We have 13 crystals that contain fluorine, and we want the one whose transverse speed of sound comes to 3.946 km/s, give or take 0.090 km/s. Each candidate gets its own PET-MAD-S 1.6 calculation in UPET. The mean atomic mass is known for each crystal on the list:

| candidate | structure | mean atomic mass (u) |
|---|---|---|
| La2SeNF | C2/m | 78.0 |
| BaScGeF | P4/nmm | 68.5 |
| SrCdF4 | P4/nmm | 46.0 |
| Ca3PF3 | Pm-3m | 29.7 |
| K2MgF4 | I4/mmm | 25.5 |
| ScH2F | P4/mmm | 16.5 |
| CsSrF3 | cubic perovskite | 55.5 |
| BaMgI2F2 | Cm | 75.6 |
| RbNaMg2F6 | P4/mmm | 27.1 |
| SrCa2F6 | I4/mmm | 31.3 |
| CsRbSnF6 | P3m1 | 50.1 |
| MgAgF3 | cubic perovskite | 37.8 |
| Ba4H3Cl4F | I-42m | 59.4 |

Among crystals that contain fluorine, earlier results show that a higher mean atomic mass mostly comes with a lower transverse speed of sound. This guides which candidate we try next.

1. We begin with K2MgF4. The calculation gives 3.263 km/s.
2. As the result falls short of the target, ScH2F, with a lower mean atomic mass of 16.5 u, is calculated next and gives 3.899 km/s.

This is the crystal we were looking for, so the search ends here.